**Dependence of the maximum atomic spin moment of YFeCu (Imma) on biaxial strain in the (001) plane**

Problem: find the biaxial strain in the (001) plane at which the maximum atomic spin moment of YFeCu (Imma) reaches 1.802 μB within 0.010 μB. The maximum atomic spin moment is calculated with PBE in VASP. Calculations are available only at the following settings: -2, -1, 0, +1 and +2 %.

At 0 % the calculation yields 1.781 μB. Since the result lies below the target and one run fixes no direction, a further run is made at -2 %. It yields 1.667 μB. The previous step went the wrong way. Reversing direction, a run at +1 % gives 1.838 μB. The search ends without a setting within the tolerance. The neighbouring settings 0 % and +1 % give results on either side of 1.802 μB. The nearest result is that of 0 %, 1.781 μB. A straight line between the two results gives the target at approximately +0.4 %.